At which biaxial strain in the (0001) plane does the minimum direct gap of Li8GeO6 (R-3) reach 4.083 eV, within 0.010 eV? Calculations with PBEsol in Quantum ESPRESSO answer this. Only the settings -0.8, 0, +0.8 and +1.6 % are available for a run, and the search stays within them.

We start at 0 % and obtain 4.253 eV. This is too high, and a single run does not show which way to go. A second run at +0.8 % gives 4.165 eV.

The last two runs, joined by a straight line, point to about +1.55 %. At +1.6 %, the nearest available setting, we find 4.077 eV. With this value inside the tolerance, no further run is needed.